Locating a desired value of band gap among crystals of space group Cm that contain phosphorus

The question is which of 8 crystals of space group Cm that contain phosphorus has a band gap of 1.443 eV, within 0.040 eV. The band gap is calculated with PBE+D3(BJ) in SIESTA 5.4.2, one candidate at a time. Before the calculations, the structures were relaxed with PBEsol.

The following table lists the candidates with their previously known mean atomic masses.

```
candidate  mean atomic mass (u)
Al4AsP3                    34.5
Al2In3P5                   55.3
GaIn4AsP4                  72.8
In3SbAsP                   95.4
Al2Ga3P5                   41.8
Ga3SbAsP                   72.8
B3SbAsP                    43.3
Al3SbAsP                   51.4
```

Among crystals of space group Cm that contain phosphorus, a higher mean atomic mass has in earlier results mostly gone with a smaller band gap, which served as a guide in choosing the next candidate.

Starting with GaIn4AsP4, the calculation gives a band gap of 0.633 eV.

The result lies below the target, and the search moves to a lower mean atomic mass. For Al2Ga3P5 (41.8 u) the calculation yields 1.472 eV.

This crystal is therefore the one that was sought, and the search ended there.